To find a crystal with a mean nearest-neighbour distance of 3.0618 Å, within 0.0200 Å, candidates from a set of 13 crystals of space group P3m1 that contain selenium are calculated one by one. The calculations use PET-OMat-S in UPET 0.3.1. The search uses the mean atomic mass of each candidate, already known and given in this table.

\begin{tabular}{lr}
\hline
candidate & mean atomic mass (u) \\
\hline
Zn2Cd2SeS3 & 66.3 \\
Cd2Hg2SeS3 & 100.1 \\
Mg3Cd3SeS5 & 54.1 \\
Mn2SeS & 55.2 \\
CoCuSe2 & 70.1 \\
NaLiSeS & 35.2 \\
Mg3Zn3SeS5 & 42.4 \\
MgPb3Te2Se2 & 132.4 \\
ZnPb2Te2Se & 135.7 \\
Zn3CdSeS3 & 60.5 \\
Cd2Pb2SeS3 & 101.8 \\
HgSn2Te2Se & 128.7 \\
K3CrAgSeO8 & 34.6 \\
\hline
\end{tabular}

The choice of candidates is guided by earlier results for crystals of space group P3m1 that contain selenium. In these, a higher mean atomic mass has mostly come with a larger mean nearest-neighbour distance.

Mg3Cd3SeS5 is calculated first, with a result of 2.5167 Å. The last result is too low, so a crystal with a higher mean atomic mass is next: HgSn2Te2Se, whose mean atomic mass is 128.7 u. It gives 3.0699 Å. This is the crystal that was looked for, found after two runs.